Target: elastic constant C44 of 56.46 GPa (tolerance 2.00 GPa). Candidates: 12 crystals of space group Pm-3m that contain silicon. Method: PET-OMat-S, UPET 0.3.1, one candidate per run.

Values of the formation energy, known from earlier calculations, are:

```
candidate	formation energy (eV/atom)
SiBi7	0.2345
NiRu3Si8	-0.3219
CoRu3Si8	-0.3158
Sc3AlSi	-0.1326
La3InSi	-0.2606
NbSi3N4	0.1727
Co3RuSi8	-0.3877
TiTa3Si4	-0.1662
Ti3NiSi8	-0.1267
Hf3SiN4	-1.2083
Co3NiSi8	-0.4457
Ti3CoSi8	-0.1356
```

The choice of the next candidate follows a trend seen in earlier results for crystals of space group Pm-3m that contain silicon: a higher formation energy mostly comes with a lower elastic constant C44.

The first candidate is Ti3NiSi8. Its elastic constant C44 is 35.98 GPa. Since the value is below the target, Co3RuSi8 is chosen for its lower formation energy (-0.3877 eV/atom). Result: 83.90 GPa. Fitting a straight line to the last two points gives a formation energy of about -0.2382 eV/atom. La3InSi, at -0.2606 eV/atom, is the nearest match left. It yields 14.90 GPa. A straight line through the last two results puts the target at a formation energy of about -0.3372 eV/atom. Of the candidates left, NiRu3Si8 comes nearest, at -0.3219 eV/atom, and it gives 66.32 GPa. The value is too high. CoRu3Si8, whose formation energy is higher at -0.3158 eV/atom, is calculated next and gives 55.09 GPa. The crystal sought has been found, after five runs.